## A wanted mean nearest-neighbour distance for NbMoN2 (P-6m2) by adjusting the biaxial strain in the (0001) plane

The aim is the biaxial strain in the (0001) plane at which NbMoN2 (P-6m2) has a mean nearest-neighbour distance of 2.175 Å, to within 0.002 Å. Calculations use r2SCAN in VASP 6.6.1. The choice is limited to -2, -1, 0, +1 and +2 %, since calculations are possible at these settings and at no others.

The search begins at 0 %, with a result of 2.184 Å.
It is known that stretching a crystal usually moves its atoms apart. Because the current value is too high, the next run used -1 % and obtained 2.176 Å.
That result is within the tolerance, and the search stops after two runs.